The goal is a strain normal to the plane of -0.81 % for NiPdSiGe (Pmn2_1), within 0.20 %. We look for the biaxial strain in the (100) plane that gives it. The runs use revPBE in the unnamed code. The catch is that runs exist for -1, -0.5, +0.5 and +1 % and for nothing in between.

At -1 %, the first run gives 1.71 %.
The value came out too high. What we know is that a crystal that is stretched in a plane usually gets thinner across it. So +0.5 % is the sensible next step. It gives -0.83 %.
That is close enough to the target. The search took two runs.
For exactly -0.81 %, interpolation between the runs points to about +0.488 %.